Tuning the volume per atom of GeSnSeS (R3m) by varying the biaxial strain in the (0001) plane

Runs with PBEsol in GPAW 26.7.0 were used to locate the biaxial strain in the (0001) plane at which the volume per atom of GeSnSeS (R3m) equals 22.419 Å³ to within 0.040 Å³. Calculations can only be done at -1.5, 0, +1.5 and +3 %.

A first calculation at 0 % returns 22.696 Å³. So far the value is too high. The next setting follows from the fact that stretching a crystal usually gives it more volume, which points to -1.5 %. Its result is 22.413 Å³. That meets the target of 22.419 Å³: at -1.5 % the value is 22.413 Å³, after two runs in total.